Among 9 crystals that contain silver, which one reaches an elastic constant C12 of 48.7 GPa, within 5.0 GPa? We calculate the elastic constant C12 with PET-OMat-S in UPET, candidate by candidate.

The formation energy of every candidate is known from earlier calculations. Here they are.

| candidate | structure | formation energy (eV/atom) |
|---|---|---|
| MgAgSn | half-Heusler | -0.1703 |
| AgMo | R-3m | 0.5301 |
| Ag3Au3Sb2 | P-6m2 | 0.0090 |
| CoCu2Ag | P3m1 | 0.2241 |
| TiCuAgW | P4mm | 0.2280 |
| VAgP2 | R-3m | -0.1681 |
| ErYCdAg | F-43m | -0.3363 |
| CoAg | WC type | 0.4410 |
| Ti2Al3AgRu4 | P4mm | -0.6002 |

We know something from earlier results. In crystals that contain silver, the elastic constant C12 is mostly higher when the formation energy is higher. The search uses this.

The search begins with VAgP2, which gives 94.7 GPa.

The last result is too high. So the next candidate has a lower formation energy: ErYCdAg, at -0.3363 eV/atom. It gives 48.2 GPa.

The target was 48.7 GPa. This crystal meets it, so the search stops here.